Sought is the pressure at which Co6WMo (P-6m2) has a lattice parameter c of 4.0388 Å (within 0.0030 Å). Calculations with PET-OMat-S in UPET are used for this. Only the settings 0, 2.5, 5 and 10 GPa can be used for the runs.

A starting run at 0 GPa yields 4.0668 Å. It is known that pressure usually shortens the lattice parameters. With the current value too high, the search was therefore moved to 2.5 GPa, which gave 4.0532 Å.

The last two runs are joined by a straight line, which meets the target at about 5.1 GPa. The nearest setting, 5 GPa, gives 4.0403 Å. The result lies close enough to the target, and no further runs are needed. In total, three runs were made.